The aim is to find which of 8 crystals that contain boron has an effective hole mass of 0.25 mₑ, within 0.03 mₑ. The effective hole mass is calculated with PBEsol in FLEUR MaX-R8.1, one candidate at a time. The calculations use structures relaxed with PBE. The table lists the band gap of the candidates, taken from earlier calculations.

| candidate | band gap (eV) |
|---|---|
| ScBN2 (P3m1) | 2.00 |
| BAs (zinc blende) | 1.11 |
| AlB3N4 (P3m1) | 3.42 |
| B4P3N (P-43m) | 0.48 |
| BP (wurtzite) | 0.91 |
| B4PN3 (P-43m) | 1.59 |
| BN (wurtzite) | 4.99 |
| InBN2 (P3m1) | 0.76 |

In crystals that contain boron, earlier results link a larger band gap mostly to a larger effective hole mass. This trend guides which candidate comes next.

BP comes first and gives 0.36 mₑ.

The result is too high. Next is B4P3N, whose band gap is smaller (0.48 eV), giving 0.27 mₑ.

With the target of 0.25 mₑ met within tolerance, this crystal ends the search. In total, two runs were made.